## Finding, among crystals of space group R3m, a crystal that meets a required lattice thermal conductivity at 300 K

Which of 13 crystals of space group R3m has a lattice thermal conductivity at 300 K of 81.03 W/(m K), within 3.00 W/(m K)? Calculations with r2SCAN in the unnamed plane-wave code answer this, one candidate at a time. The candidates are listed below together with their mean atomic mass, which is known already.

| candidate | mean atomic mass (u) |
|---|---|
| GaIn6P7 | 70 |
| AlGa2In2As5 | 77 |
| Al7Sb6As | 71 |
| AlN | 20 |
| GeTe | 100 |
| Ga7Sb6As | 92 |
| Al7Sb2As2P3 | 48 |
| In7Sb6As | 115 |
| Al3GaInN5 | 34 |
| Ga3B2As5 | 61 |
| Ge11Sn3 | 83 |
| HfGe2N4 | 54 |
| Al7Sb3As4 | 61 |

Earlier results for crystals of space group R3m show that those with a higher mean atomic mass mostly have a lower lattice thermal conductivity at 300 K. This guides the choice among the candidates.

1. The first candidate is Al7Sb6As, whose lattice thermal conductivity at 300 K comes out as 36.85 W/(m K).
2. To raise the result, a crystal with a lower mean atomic mass is chosen, namely HfGe2N4 at 54 u, and it yields 4.85 W/(m K).
3. That HfGe2N4 moves the result away from the target runs against the rule of thumb and indicates that more than the mean atomic mass is involved. The search continues from here. Being too low, this points towards a lower mean atomic mass. The candidate AlN, with a mean atomic mass of 20 u, gives 225.55 W/(m K).
4. On a linear estimate from the last two results, the target corresponds to a mean atomic mass of roughly 42 u. The closest remaining candidate is Al7Sb2As2P3, at 48 u, which yields 28.15 W/(m K).
5. A straight line through the last two results puts the target at a mean atomic mass of about 40 u. Of the candidates left, Al3GaInN5 comes nearest, with 34 u, and it gives 81.52 W/(m K).

With this value inside the tolerance, the crystal in question has been found.